# Matching a wanted volume per atom within crystals that contain phosphorus

I looked for a crystal among 15 crystals that contain phosphorus whose volume per atom is 26.392 Å³ to within 0.600 Å³, computing one at a time with PET-OMAD-S in UPET.

Candidates and their known mean atomic mass:

| candidate | mean atomic mass (u) |
|---|---|
| Ca2PI (R-3m) | 59.51 |
| Ga2In2AsP3 (Fmm2) | 67.12 |
| AlIn4As3P2 (C2) | 77.30 |
| Ga4AsPN2 (I-42m) | 51.60 |
| VBi2PO8 (I-4) | 52.32 |
| Cu3PS4 (Pc) | 43.73 |
| In3AsP2 (Imm2) | 80.22 |
| Ca2LaPC (P4mm) | 52.41 |
| Na2InAuP2 (P-4m2) | 69.95 |
| B3AsPN (P3m1) | 25.39 |
| GaInP2 (P-4m2) | 61.62 |
| AlB2SbP2 (I-4m2) | 38.72 |
| Ga4AsPN2 (Pm) | 51.60 |
| Ga4Cu2P2SeS3 (C2) | 53.59 |
| Al3Ga2P4N (Cm) | 35.83 |

For crystals that contain phosphorus, previous calculations show mean atomic mass and volume per atom mostly rising together: a higher mean atomic mass, a larger volume per atom. The choice follows from that.

Na2InAuP2 goes first and gives a volume per atom of 21.040 Å³. Fell short. Next, In3AsP2, whose mean atomic mass is higher at 80.22 u, gives 26.304 Å³. It matches 26.392 Å³, which ends the search after two runs.